The question in this part is which of 11 films with (11-20) faces has an ionisation energy of 6.554 eV, within 0.100 eV, where the ionisation energy is calculated for one candidate at a time with HSE06@PBE in GPAW. All calculations were done on structures that had previously been relaxed with PBE. The table below gives the band gap for each candidate, taken from earlier calculations.

| candidate | crystal structure | film | band gap (eV) |
|---|---|---|---|
| AlGaO3(11-20) | R3c | 4.9 Å | 3.525 |
| CdHgS2(11-20) | P3m1 | 4.2 Å | 2.734 |
| KCaCO3F(11-20) | P-6m2 | 5.2 Å | 5.525 |
| KNaCl2(11-20) | R-3m | 8.5 Å | 5.649 |
| GaInAsP(11-20) | R3m | 10.4 Å | 1.571 |
| Si3Ge(11-20) | R3m | 5.9 Å, H-capped | 2.150 |
| Al3Sb2As(11-20) | P3m1 | 8.6 Å | 1.437 |
| ZnHgS2(11-20) | R3m | 8.1 Å | 2.257 |
| Al2O3(11-20) | R-3c | 4.8 Å | 4.657 |
| AlGaSbP(11-20) | R3m | 6.2 Å | 0.704 |
| MgCdTe2(11-20) | R3m | 9.3 Å | 2.522 |

Previous results for films with (11-20) faces reveal a tendency for a larger band gap to accompany a higher ionisation energy, and the candidates were chosen with this in mind.

1. I started with Si3Ge(11-20), and its ionisation energy comes out as 5.200 eV.
2. The result is too low, which points to a larger band gap. The next candidate is therefore Al2O3(11-20), with a band gap of 4.657 eV, and it gives 8.040 eV.
3. From a linear estimate based on the last two results, the target lies at a band gap of about 3.345 eV. I therefore chose AlGaO3(11-20), the nearest remaining candidate with 3.525 eV, which gives 8.132 eV.
4. This does not fit the rule of thumb, since the result for AlGaO3(11-20) is further from the target, which means that more than the band gap is involved, and the search continues. Since the result is too high, I chose a crystal with a smaller band gap next, namely ZnHgS2(11-20) (2.257 eV), and it gives 6.601 eV.

That is within the tolerance, which identifies this crystal as the one being searched for.